**Search for the biaxial strain in the (111) plane at which ZnO (zinc blende) reaches a target volume per atom**

Sought: the biaxial strain in the (111) plane at which ZnO (zinc blende) has a volume per atom of 12.698 Å³, within 0.030 Å³. Calculated with PBE+D3 in CP2K. The available settings are limited to 0, +1.5, +3 and +4.5 %.

A first run at +4.5 % yields 12.898 Å³.

The current value is too high. It is known that stretching a crystal usually gives it more volume. The next setting is therefore +3 %, giving 12.681 Å³.

This meets the target within the tolerance. The search ends after two runs.

By interpolation, exactly 12.698 Å³ corresponds to about +3.12 %.